## Screening of crystals of three elements by band gap

One candidate at a time, PBE0-1/3 calculations in VASP are used to find which of 8 crystals of three elements reaches a band gap of 2.9 eV, to within 0.1 eV. The crystal structures had been relaxed beforehand with HSE06.

The candidates are listed with their known mean atomic masses:

| candidate | structure | mean atomic mass (u) |
|---|---|---|
| Mg5CdO6 | P-6m2 | 27.49 |
| NaLi2Sb | Heusler | 39.66 |
| Mg5ZnO6 | P-6m2 | 23.57 |
| Na5LiSb2 | P4/mmm | 45.68 |
| Mg5HgO6 | P-6m2 | 34.84 |
| In2Ge2O7 | C2/m | 44.26 |
| Sc5GaN6 | C2/m | 31.55 |
| Na2LiSb | Heusler | 43.67 |

Earlier results for crystals of three elements show that those with a higher mean atomic mass mostly have a smaller band gap. This trend, which holds for crystals of three elements, was used to guide the choice.

1. The search begins with NaLi2Sb, which gives 2.2 eV.
2. Since the result is too low, Mg5HgO6 follows, its mean atomic mass being lower at 34.84 u. It gives 2.4 eV.
3. This is too low, so a crystal with a lower mean atomic mass is taken next: Sc5GaN6, with 31.55 u. It gives 2.9 eV.

This matches the target within the tolerance, and the search ends with this crystal.